The biaxial strain in the (001) plane at which MnZnCdS3 (Imm2) reaches a desired strain normal to the plane

This search asks which biaxial strain in the (001) plane gives MnZnCdS3 (Imm2) a strain normal to the plane of 0.975 %, to within 0.200 %. Each step is a PET-OMat-S+D3(BJ) calculation in UPET. Each candidate setting must come from this list: -1.5, -0.75, +0.75 and +1.5 %.

The search opens at −1.5 % with a result of 2.024 %.

So far the result is too high, and physics points the way: a crystal that is stretched in a plane usually gets thinner across it. The search therefore tries +0.75 % and obtains −1.092 %.

A linear estimate from the last two results points to about −0.74 %. We run the closest setting, −0.75 %, and get 0.989 %.

That is within the tolerance, so the search stops here.